# Target minimum direct gap of K3Sb (Fm-3m): scan over pressure

We searched for the pressure that brought the minimum direct gap of K3Sb (Fm-3m) to 0.99 eV, within 0.02 eV, using PBEsol calculations in FLEUR MaX-R8.1. The available settings were 0, 0.5, 1 and 1.5 GPa, and no runs were made at other values.

The search began with a run at 0 GPa and a result of 0.85 eV. The first result, obtained at the end of the available range, was too low. Only one direction was left to search, and 0.5 GPa was tried next. It gave 0.98 eV. This met the requirement, and no further runs were made.